The question here is which of 12 crystals of the Cu3Au type has a Debye temperature of 469.32 K, to within 10.00 K. I calculated the Debye temperature of the candidates one after another with PBE, using VASP 6.6.1.

Table 1 lists the volume per atom of each candidate, taken from earlier calculations.

| candidate | volume per atom (Å³) |
|---|---|
| Co3Ag | 12.61 |
| NbZn3 | 15.29 |
| YIn3 | 25.18 |
| ScZr3 | 23.27 |
| Ag3Sn | 19.40 |
| YAl3 | 19.31 |
| HfIr3 | 15.57 |
| YGa3 | 19.63 |
| LiPd3 | 14.59 |
| YTl3 | 27.29 |
| NbRu3 | 14.74 |
| CoAg3 | 16.49 |

I chose candidates using a trend seen in earlier results for crystals of the Cu3Au type: those with a larger volume per atom mostly have a lower Debye temperature. My first calculation was for YIn3, giving 212.96 K. That is too low. Moving to a smaller volume per atom, I calculated NbRu3, whose volume per atom is 14.74 Å³, and found 462.38 K. This agrees with 469.32 K within the tolerance, so no further candidates needed to be examined.